Our task is to find, among 11 crystals of space group P-42m, a crystal with an effective electron mass of 0.28 mₑ, within 0.03 mₑ. Each candidate is calculated in turn with r2SCAN, using the unnamed plane-wave code.

Each candidate's band gap is already available from earlier calculations, and the table below sets these values out.

| candidate | band gap (eV) |
|---|---|
| Ga2HgS4 | 1.680 |
| ZrHf3O8 | 5.012 |
| In2HgS4 | 1.477 |
| HfTi3O8 | 2.871 |
| ScAlGa2N4 | 3.001 |
| Mg5CdAs4 | 0.627 |
| Sc2Ga5InN8 | 2.427 |
| LiCuS | 1.099 |
| Sc2HgS4 | 1.803 |
| LiTaCu2Te4 | 1.251 |
| LiTaCu2Se4 | 1.720 |

Our choice is guided by earlier results for crystals of space group P-42m, in which a larger band gap mostly went along with a larger effective electron mass.

We start with Ga2HgS4, whose effective electron mass comes out as 0.18 mₑ.

Since the value is too low, the search turns to a larger band gap, choosing Sc2HgS4 (1.803 eV). It gives 0.29 mₑ.

The result lies close enough to the target of 0.28 mₑ, and this crystal is therefore the one sought.